**Which of the crystals that contain magnesium meets a target formation energy?**

The aim is to identify, from 11 crystals that contain magnesium, a crystal whose formation energy equals -2.6341 eV/atom with a tolerance of 0.1000 eV/atom. Candidates are calculated one after another with r2SCAN in VASP.

Earlier calculations provide the mean nearest-neighbour distance for every candidate, as summarised in the following table.

\begin{tabular}{lrr}
\hline
candidate & structure & mean nearest-neighbour distance (Å) \\
\hline
MgAg2GeSe4 & Ama2 & 2.479 \\
Mg3P & Cu3Au type & 2.975 \\
Mg5HgS6 & P3m1 & 2.459 \\
Sr2MgWO6 & I4/m & 2.078 \\
Mg2ZrHfO6 & Fm-3m & 2.192 \\
Mg6CuSb & Amm2 & 2.840 \\
MgGa2Se4 & I-42m & 2.451 \\
MgZn5Al4N8 & C2 & 1.914 \\
Mg3ZnO4 & P3m1 & 1.970 \\
MgGeAs2 & P3m1 & 2.443 \\
Mg2AgGe & F-43m & 2.909 \\
\hline
\end{tabular}

Earlier results for crystals that contain magnesium indicate that those with a larger mean nearest-neighbour distance mostly also have a higher formation energy, and this trend guides the choice of candidates.

The first candidate, Mg2AgGe, gives a formation energy of 0.0739 eV/atom. As this exceeds the target, a crystal with a smaller mean nearest-neighbour distance is chosen next: Mg3ZnO4, with 1.970 Å, which gives -2.5939 eV/atom. This crystal therefore meets the criterion of -2.6341 eV/atom, and the search concludes after two runs.